Here the question is which of 10 crystals that contain gallium reaches a minimum optical phonon frequency of 61.4 cm⁻¹, within 2.0 cm⁻¹. We answer it by calculating one candidate after another with PET-OMAD-S in UPET. For every candidate, the mean atomic mass is available beforehand and appears in the table below.

| candidate | structure | mean atomic mass (u) |
|---|---|---|
| Al3Ga2Sb4As | R3m | 78.24 |
| GaIn5As6 | Pm | 91.11 |
| GaInO2 | R-3m | 54.14 |
| Al2GaInN4 | P-42m | 36.82 |
| Ga2HgSe4 | I-4 | 93.70 |
| YSc6GaN8 | C2 | 33.78 |
| GaB2SbN2 | Cm | 40.19 |
| Ga6Sb2AsP3 | P3m1 | 69.14 |
| LiGaAs | P6_3/mmc | 50.53 |
| AlGa3P4 | R3m | 45.01 |

For crystals that contain gallium, earlier results link a higher mean atomic mass to a lower minimum optical phonon frequency in most cases, and the search relies on this link.

A calculation for Al2GaInN4, the first candidate, yields 140.7 cm⁻¹.

To bring the result down, the next candidate is GaIn5As6, whose mean atomic mass of 91.11 u is higher. It gives 38.0 cm⁻¹.

A linear estimate calls for a mean atomic mass of about 78.74 u. The nearest candidate still untried is Al3Ga2Sb4As, at 78.24 u, and its result is 33.3 cm⁻¹.

Contrary to the rule of thumb, Al3Ga2Sb4As takes the result further from the target. The mean atomic mass evidently does not decide everything, and we continue. To raise the result, the next candidate is GaInO2, whose mean atomic mass of 54.14 u is lower. It gives 62.3 cm⁻¹.

The search therefore ends with this crystal, after four runs.